Aim of this series: the pressure giving CoRhAs (P-62m) a density of 9.99 g/cm³ within 0.01 g/cm³, found from runs with PBEsol in VASP 6.6.1. Runs were possible only at 0, 2, 4 and 6 GPa.

Started at 0 GPa. Result: 9.80 g/cm³.

So far the result was too low. It is known that pressure raises the density. On that basis 4 GPa was chosen next. It gave 9.99 g/cm³. This result was close enough to the target of 9.99 g/cm³, within the tolerance, and the search was finished.